At which share of Te replaced by Se does the band gap of MoTe2 (single layer) come to 2.60 eV, within 0.02 eV? I answered this with calculations using PBE0@PBE in GPAW. Prior to these calculations, the crystal structures were relaxed with PBE. Only 0, 33.3, 66.7, 83.3 and 100 % can be used as settings.

The first run, at 0 %, gives 2.18 eV. The value from the first run, taken at an end of the range, was too low. The settings left to try all lie on the same side of it. Of these, 66.7 % is next, with a result of 2.44 eV. The change was in the right direction but too small. Going further, to 83.3 %, gives 2.52 eV. A straight line through the last two runs reaches the target at about 100 %. The nearest available setting is 100 %, which gives 2.60 eV. This falls within the tolerance, which ends the search after four runs.